I want to find which of 9 crystals of space group P3m1 has an elastic constant C33 of 275 GPa, within 7 GPa. I calculate the elastic constant C33 for one candidate at a time with PET-MAD-S 1.6 in UPET 0.3.1.

Listing the volume per atom of each candidate, taken from calculations done before:

```
candidate    volume per atom (Å³)
Al2BSbP2                    19.85
YGa2InN4                    14.08
CaAlAs                      24.35
Al2SbP3                     23.68
GaBAsP                      16.79
Al3GaIn2N6                  12.23
Si5Sn3                      25.42
Zn2Cd2HgSe5                 26.53
Si11Ge                      20.40
```

From what I have seen before for crystals of space group P3m1, the elastic constant C33 tends to fall as the volume per atom rises. I pick candidates on that basis.

The first candidate is Al2SbP3, and its elastic constant C33 comes out as 98 GPa.

That falls short, so I went to a smaller volume per atom with YGa2InN4 (14.08 Å³): 270 GPa.

Good enough: this crystal meets the target, and it took two runs.